Among 10 crystals that contain gallium, we want one whose minimum direct gap is 4.28 eV, within 0.10 eV. The minimum direct gap is calculated for each candidate in turn, with PW91 in GPAW. We did not relax the structures in this step. That had already been done with PBEsol. For reference, the known values of mean atomic mass are:

```
candidate           mean atomic mass (u)
Ga2SiGeO7 (Cm)                     32.01
AlGaO3 (R-3)                       28.94
Ga3AsP2 (P3m1)                     57.67
GaCuO2 (P6_3/mmc)                  41.32
Ga2InN3 (P3m1)                     49.38
ScGaCu2O4 (P312)                   38.22
Y5GaN6 (P-6m2)                     49.86
GaAlN2 (Pm)                        31.18
TaGaO4 (I4_1/amd)                  52.44
Ga2Tl2Te3Se (Fmm2)                126.25
```

Earlier results for crystals that contain gallium show that a higher mean atomic mass mostly goes with a smaller minimum direct gap. We use that to guide the choice. First up is TaGaO4, with a minimum direct gap of 3.80 eV. Since the value is too low, we try GaCuO2, which has a lower mean atomic mass of 41.32 u. Result: 1.74 eV. That went the wrong way. GaCuO2 does not follow the rule of thumb, which tells us mean atomic mass is not all that counts. On with the search. We fell short, so the next pick has a lower mean atomic mass. That is AlGaO3, with 28.94 u, giving 4.25 eV. So this is the one, and the search ends here.